Finding the biaxial strain in its plane that gives Al2BN3 (single layer) a chosen maximum zone-centre phonon frequency without LO shift

Which biaxial strain in its plane gives Al2BN3 (single layer) a maximum zone-centre phonon frequency without LO shift of 1077.4 cm⁻¹? The tolerance is 10.0 cm⁻¹. Runs with PBE+D3 in CP2K settle this. Runs are available only at the following settings: -2, -1, 0, +1 and +2 %.

At -1 % the result is 1182.6 cm⁻¹.

The value is too high. One run gives no direction. The second run, at +1 %, yields 1078.0 cm⁻¹. This lies within the tolerance, and the search ends.